**Choosing the strain along [001] under uniaxial stress that gives Pb3TeS2 (I4/mmm) its target volume per atom**

The volume per atom of Pb3TeS2 (I4/mmm) is to be brought to 27.301 Å³, within 0.020 Å³, by choosing the strain along [001] under uniaxial stress. Each run is an LDA calculation in Quantum ESPRESSO. Only -1.5, -1, -0.5 and 0 % may be used as settings for the runs.

A first calculation at 0 % yields 27.529 Å³. The value so far is too high. Since stretching a crystal usually gives it more volume, the next setting to try is -0.5 %, which gives 27.415 Å³. A straight line through the two latest results meets the target near -1.00 %, so the next run is at -1 %: 27.298 Å³. That is close enough to the target, so we stop here.